The aim is to identify which of 12 crystals that contain indium has an elastic constant C12 of 102.3 GPa within 5.0 GPa. Candidates are calculated one after another with r2SCAN in the unnamed code. The following table lists the formation energy of every candidate, as known from earlier calculations.

| candidate | structure | formation energy (eV/atom) |
|---|---|---|
| ScAl2InN4 | P3m1 | -1.20 |
| Sc3InO6 | R3 | -3.32 |
| Ga2InAs2P | P3m1 | -0.41 |
| InAg2Au | P-6m2 | 0.01 |
| AlIn3N4 | R-3m | -0.19 |
| GaInCu2O4 | P-3m1 | -1.36 |
| InBSbP | R3m | 0.03 |
| In4Sb3P | P-43m | -0.24 |
| InAg2Au | P-3m1 | 0.01 |
| GaIn2BiO6 | R3 | -1.67 |
| NaIn2 | P6_3/mmc | -0.23 |
| YScInN3 | P3m1 | -1.33 |

Earlier results for crystals that contain indium show that those with a higher formation energy mostly have a lower elastic constant C12. This is used to guide the choice of candidates. The search starts with NaIn2, which gives 22.6 GPa. The last result falls short of the target. A candidate with a lower formation energy is therefore calculated: GaInCu2O4 (-1.36 eV/atom), which yields 92.1 GPa. From the last two results, a linear estimate points to a formation energy of roughly -1.53 eV/atom. Among those left, GaIn2BiO6 is closest with -1.67 eV/atom. It returns 152.0 GPa. The search was ended at this stage. According to the guiding rule and the values computed so far, a formation energy between -1.67 eV/atom and -1.36 eV/atom would be required. None of the untried candidates has a formation energy in that range. The closest value, 92.1 GPa, was obtained for GaInCu2O4.